The aim is to find the share of Pb replaced by Ge that brings the lattice parameter a of MgHgPb2As4 (I-4) to 8.67 Å, with a tolerance of 0.02 Å. Runs were done with PBEsol in VASP. The available settings are limited to 0, 25, 50, 75 and 100 %.

The initial run was done at 100 % and yields 8.43 Å. The first run was made at an extreme of the available settings, and its result was too low. Only settings on one side therefore remain, so 75 % was tried next. This gave 8.51 Å.

A linear estimate from the last two runs puts the target at about 25 %. The closest setting available, 25 %, was used and gives 8.67 Å. This falls within the tolerance, so the search is complete after three runs.